# The mean nearest-neighbour distance of TaNbVCN2 (Amm2) and the biaxial strain in the (010) plane needed to hit the target

My goal was a mean nearest-neighbour distance of 2.055 Å for TaNbVCN2 (Amm2), within 0.002 Å, by adjusting the biaxial strain in the (010) plane. I did the calculations in VASP 6.6.1 at the PBEsol level. Runs are possible only at -3, -1.5, 0, +1.5 and +3 %.

Starting at 0 %, I got a value of 2.059 Å. The value so far was too high. Since stretching a crystal usually moves its atoms apart, I knew which side to go to, and the next run at −1.5 % gave 2.050 Å. I ended without a setting that works. −1.5 % and 0 % are adjacent settings whose results bracket 2.055 Å, yet both miss the tolerance. 0 % comes closest at 2.059 Å, and interpolating linearly puts the target near −0.7 %.